For 12 crystals that contain nickel, PBEsol calculations in VASP determine the mean nearest-neighbour distance one crystal at a time until one matches 2.297 Å within 0.010 Å. The following table gives the known mean atomic mass for all candidates.

| candidate | structure | mean atomic mass (u) |
|---|---|---|
| TaCoNiRu | Pmmm | 100 |
| FeNiB2 | P2_1/m | 34 |
| Fe3Ni2Pt | Cmmm | 80 |
| CoNi2RuSi8 | P4mm | 42 |
| Dy2NiIr | Heusler | 144 |
| CoNi5 | C2/m | 59 |
| NiRuGe4 | R-3m | 75 |
| Al2Ni2Cu3 | R3m | 52 |
| CoNi9Pt2 | P4/mmm | 81 |
| Ni7PtSi4 | Pmm2 | 60 |
| Co3NiSi3Ge | R3 | 49 |
| Be2Fe2CoNiSi2 | P-4m2 | 38 |

Among crystals that contain nickel, a higher mean atomic mass mostly goes with a larger mean nearest-neighbour distance, according to earlier results. The search uses this to pick candidates. The first candidate is Al2Ni2Cu3, with a mean nearest-neighbour distance of 2.465 Å. Too high, so we choose FeNiB2, whose mean atomic mass is lower at 34 u. Its result is 1.945 Å. A linear estimate from the last two results places the target near a mean atomic mass of 46 u. The closest remaining candidate is Co3NiSi3Ge, at 49 u, which yields 2.316 Å. From a straight line through the last two points, the target lies at a mean atomic mass near 48 u. The nearest remaining crystal, CoNi2RuSi8 at 42 u, returns 2.318 Å. With CoNi2RuSi8, the value moves away from the target, which shows that the mean atomic mass is not the only factor at work. To bring the value down, the next candidate is Be2Fe2CoNiSi2, with a lower mean atomic mass of 38 u. It gives 2.298 Å. This is the crystal the search looks for, so the search stops.